At which biaxial strain in the (110) plane does the mean nearest-neighbour distance of ScAl3 (Cu3Au type) reach 2.84 Å, within 0.01 Å? We answer this with calculations using PBEsol in the unnamed plane-wave code. The available settings are -4.5, -3, -1.5 and 0 %, and runs can only be done at these values.

At 0 %, the first calculation gives 2.88 Å. The current result is too high. We can use what we know, namely that stretching a crystal usually moves its atoms apart, to pick -3 % as the next setting. It gives 2.79 Å. The linear estimate from the last two runs is about -1.3 %. The closest setting we can use is -1.5 %, which gives 2.84 Å. We have hit the target of 2.84 Å closely enough, so no more runs are needed. In total the search took three runs.